## Search among crystals of four elements for a target minimum direct gap

This report tracks a search among 11 crystals of four elements for a minimum direct gap of 1.2 eV within 0.1 eV, using HSE06@PBE in GPAW 26.7.0, one candidate per run. All calculations use structures relaxed with PBE+D3(BJ).

The mean atomic mass of each candidate is already known:

| candidate | structure | mean atomic mass (u) |
|---|---|---|
| Bi4BrCl3O4 | Amm2 | 90.51 |
| YBiTeO2 | I4mm | 91.50 |
| Rb2Na2Br2O | I4/mmm | 56.10 |
| Zr2HfSeS5 | P3m1 | 66.69 |
| ZrHfSn2S8 | P3m1 | 63.63 |
| HfPt2Se5S | Cm | 110.62 |
| YInSe2S | R3m | 78.75 |
| ZrHfSi2O8 | Amm2 | 37.82 |
| LiPH2O2 | C2/m | 11.99 |
| AlB3PN3 | Pmm2 | 16.55 |
| Sb2AsI2Cl | Pmc2_1 | 101.28 |

In earlier results for crystals of four elements, the minimum direct gap is mostly smaller where the mean atomic mass is higher. This is used to pick candidates.

Starting with AlB3PN3, we obtain a minimum direct gap of 2.4 eV. Above target. The next candidate, ZrHfSi2O8, has a higher mean atomic mass of 37.82 u and gives 4.8 eV. ZrHfSi2O8 breaks the rule of thumb, moving the result away from the target. So mean atomic mass is not all that counts, and the search goes on. Since the value is too high, we pick HfPt2Se5S, whose mean atomic mass is higher at 110.62 u. The result is 1.2 eV. That matches the target of 1.2 eV, so this crystal is the one sought. The search ends after three runs.